Search over pressure for a chosen Fermi velocity in Ag (bcc)

The question is which pressure gives Ag (bcc) a Fermi velocity of 14.138 ×10⁵ m/s, within 0.020 ×10⁵ m/s. It is answered by calculations with PBEsol, carried out in Quantum ESPRESSO. Calculations are available only at the following settings: 0, 2.5, 5, 7.5 and 10 GPa.

The search begins at 0 GPa, which gives 13.748 ×10⁵ m/s. The first run was made at a setting at one end of the range, and its value was too low, so only settings on one side remain. The next run therefore uses 5 GPa, which gives 13.948 ×10⁵ m/s. The last two runs, joined by a straight line, point to about 9.7 GPa. The nearest setting that can be used is 10 GPa, giving 14.138 ×10⁵ m/s. As this falls within the tolerance, the search is complete.